Which strain along [110] under uniaxial stress brings TiSnPb2O6 (P4mm) to the target mean nearest-neighbour distance?

This part looks for the strain along [110] under uniaxial stress that gives TiSnPb2O6 (P4mm) a mean nearest-neighbour distance of 2.0845 Å, within 0.0007 Å. All runs use rVV10 in VASP. The settings we can compute are limited to -2, -1, 0, +1 and +2 %.

The starting point is 0 %, with a result of 2.0752 Å. The value so far is too low. Since stretching a crystal usually moves its atoms apart, the next setting to try is +2 %, which gave 2.0848 Å. This meets the target of 2.0845 Å within the tolerance, so no further runs are needed.